Which biaxial strain in the (001) plane brings the band gap of ZnSe (zinc blende) to 0.90 eV? We accept anything within 0.01 eV. To find out, we run rev-vdW-DF2 in Quantum ESPRESSO. The geometries were fixed in advance. They had been relaxed with PBEsol. There are runs at 0, +1.2, +2.4 and +3.6 %. Those are the only settings we can use.

First try: +1.2 %. That gives 1.08 eV. The result is too high. We need a second point to see the trend. At +2.4 % we get 0.99 eV.

From a straight line through the last two runs, the target sits at roughly +3.6 %. Running at +3.6 %, the closest option, gives 0.90 eV. That is close enough to the target. The search took three runs.